This section searches 13 crystals with the fcc structure for an elastic constant C44 of 124.55 GPa within 5.00 GPa, calculating one candidate after another with SevenNet-l3i5 in SevenNet 0.13.0. Earlier calculations give the following values of volume per atom for the candidates.

| candidate | volume per atom (Å³) |
|---|---|
| Ru | 13.979 |
| Au | 18.130 |
| Pd | 15.462 |
| Fe | 10.658 |
| Ni | 10.832 |
| Li | 20.119 |
| Ca | 42.275 |
| Sr | 54.790 |
| Cu | 11.791 |
| Sb | 27.388 |
| Al | 16.469 |
| Tc | 14.644 |
| Ag | 18.069 |

Among crystals with the fcc structure, a larger volume per atom has in earlier results mostly gone with a lower elastic constant C44. The choice of candidates follows this rule.

1. The first run, on Cu, yields 63.27 GPa.
2. The result falls short of the target. The next candidate has a smaller volume per atom: Fe (10.658 Å³), giving 174.30 GPa.
3. The result exceeds the target. The next candidate has a larger volume per atom: Ni (10.832 Å³), giving 123.76 GPa.

The tolerance is met, and this crystal is the one looked for. The search took three runs.